# The mean nearest-neighbour distance of InAs (zinc blende) and the shear strain between [001] and [110] needed to hit the target

The question was what shear strain between [001] and [110] brings the mean nearest-neighbour distance of InAs (zinc blende) to 2.627 Å, give or take 0.001 Å. I searched for the answer with GFN1-xTB in tblite. Runs are possible only at 0, +1.8, +3.6 and +5.4 %.

Starting at 0 %, I got a value of 2.635 Å. The value from my first run was too high, and that run had used the last setting available in that direction. That left one side only, so I tried +3.6 % and got 2.625 Å. The target lies between the results at 0 % and +3.6 %, so I tried +1.8 %, which is between them. It gave 2.630 Å. I ended without a setting that works. +1.8 % and +3.6 % are adjacent settings whose results bracket 2.627 Å, yet both miss the tolerance. +3.6 % comes closest at 2.625 Å, and interpolating linearly puts the target near +2.9 %.